Calculations with LDA (Quantum ESPRESSO) are used to find the pressure that brings the lattice parameter c of GaAlN2 (P4/mmm) to 4.0881 Å, within 0.0040 Å. Calculations are available only at the following settings: 0, 5, 10 and 20 GPa.

An initial run at 0 GPa gives 4.1113 Å. The current value is too high. Since pressure usually shortens the lattice parameters, the next run uses 10 GPa and gives 4.0638 Å.

Taking the last two results as linear gives about 4.9 GPa for the target. The nearest available setting is 5 GPa, with 4.0870 Å. The target of 4.0881 Å is thus reached within tolerance after three runs.